Which of 10 crystals with the fcc structure has a Drude plasma energy of 6.401 eV, within 0.200 eV? The Drude plasma energy is calculated with r2SCAN in the unnamed code, one candidate at a time.

We start from earlier calculations of the Fermi velocity. The table gives it for every candidate.

```
candidate  mean Fermi velocity (×10⁵ m/s)
Ti                                   3.52
Li                                   8.79
Sn                                  15.75
Rh                                   6.43
Ag                                  14.73
Hf                                   4.63
Na                                  11.08
Tc                                   7.07
Cu                                  11.41
Re                                   7.71
```

For crystals with the fcc structure, Fermi velocity and Drude plasma energy mostly rise together in earlier results. A higher Fermi velocity thus points to a higher Drude plasma energy. This rule is limited to crystals with the fcc structure.

First comes Tc. The calculated Drude plasma energy is 10.569 eV.

This is too high. The next candidate should have a lower Fermi velocity. Ti, at 3.52 ×10⁵ m/s, gives 5.641 eV.

A straight line through the two latest results hits the target at a Fermi velocity of roughly 4.07 ×10⁵ m/s. The best match left is Hf with 4.63 ×10⁵ m/s. Its value is 6.101 eV.

By a linear estimate, the target corresponds to a Fermi velocity of about 5.35 ×10⁵ m/s. Among those left, Rh (6.43 ×10⁵ m/s) is closest. The calculation gives 10.323 eV.

The range from 4.63 ×10⁵ m/s to 6.43 ×10⁵ m/s is where the wanted Fermi velocity should lie. That range follows from the results so far and the rule that guided the search. It contains no untried candidate. The closest result was 6.101 eV, for Hf. The search ends here without a match.